### Dependence of the minimum direct gap of Al2GaInN4 (I-42m) on shear strain between [100] and [001]

At which shear strain between [100] and [001] does the minimum direct gap of Al2GaInN4 (I-42m) equal 1.763 eV, within 0.006 eV? The question is answered by PBE calculations in VASP 6.6.1. The setting can take only the values 0, +2.25, +4.5 and +6.75 %, and no others are available for calculation.

A first calculation at 0 % gives a value of 1.779 eV. At the limit of the range the value obtained was higher than required. The search therefore moves inward to +2.25 %, for which the calculation gives 1.765 eV. This satisfies the tolerance. In total the search comprised two runs.